For AlBiO3 (R3c), I searched for the pressure that gives a minimum direct gap of 2.86 eV within 0.01 eV, using calculations with PBEsol in VASP. Only 0, 2.5, 5 and 10 GPa could be used as settings in my runs.

My first run, at 0 GPa, gave 2.92 eV.

Since I had started at one end of the range and the result was too high, I could only move in one direction. I chose 5 GPa next, and it gave 2.86 eV. Because this result is within the tolerance of the target, I did not need any further runs.